The aim of this part of the work was to locate the strain along [0001] under uniaxial stress for which the volume per atom of AlGaInP3 (P3m1) equals 21.72 Å³ within a tolerance of 0.01 Å³. The calculations were carried out with LDA in GPAW 26.7.0. Since runs are possible only at 0, +0.8, +1.6 and +2.4 %, the answer is restricted to these values.

Starting at +2.4 %, we obtain 21.82 Å³. It is known that stretching a crystal usually gives it more volume. As the current result was too high, this pointed to +0.8 % as the next setting, and the run there gave 21.63 Å³. A straight line through the last two results reaches the target at about +1.56 %. The nearest available setting is +1.6 %, which gives 21.72 Å³. This is close enough to the target of 21.72 Å³ to fall within the tolerance, which ended the search.

The runs described above are summarized in the following table in the sequence in which they were made.

```
strain (%)  volume per atom (Å³)
2.4                        21.82
0.8                        21.63
1.6                        21.72
```